This protocol describes a search for the biaxial strain in the (0001) plane at which the density of TaNbSeS3 (P3m1) equals 6.470 g/cm³ within 0.010 g/cm³. All runs use PBE+D3(BJ) in VASP 6.6.1. Keep in mind that calculations are possible at -0.8, 0, +0.8 and +1.6 % and at no other settings.

We begin with 0 %, which yields 6.391 g/cm³.

Known from physics: stretching a crystal usually lowers its density. With the current value too low, the search moves to -0.8 % and obtains 6.471 g/cm³.

This lies within the tolerance around the target of 6.470 g/cm³, so the search ends after two runs.

For reference, interpolation between the runs gives about -0.790 % for exactly 6.470 g/cm³.